The question is at which biaxial strain in the (001) plane the band gap of Mg2GeSnN4 (Pc) comes to 1.61 eV to within 0.01 eV. It is answered by calculations with PBE in Quantum ESPRESSO. The available settings are limited to -1, 0, +1 and +2 %, and each run uses one of these.

Run 1, at +2 %, gives 1.49 eV.

Since the result at the extreme setting was already too low, the search continues on the one remaining side with +1 %, which gives 1.61 eV.

This is within the tolerance, and the search ends.